# Density of MgAl3B8 (Pmmm) as a function of biaxial strain in the (001) plane

For MgAl3B8 (Pmmm), the biaxial strain in the (001) plane is varied until the density is within 0.01 g/cm³ of 3.08 g/cm³. All runs use PET-MAD-S 1.6 in UPET 0.3.1. The data set contains runs at 0, +1.2, +2.4 and +3.6 % and at no other settings.

The first run, at +1.2 %, gives 3.04 g/cm³.

0 % is chosen next. The value so far is too low, and stretching a crystal usually lowers its density. The run with 0 % gives 3.10 g/cm³. Between 0 % and +1.2 %, which are neighbours in the set of settings, the result crosses 3.08 g/cm³ without coming within the tolerance. Closest: 0 %, 3.10 g/cm³. Estimated position of 3.08 g/cm³ by linear interpolation: about +0.4 %.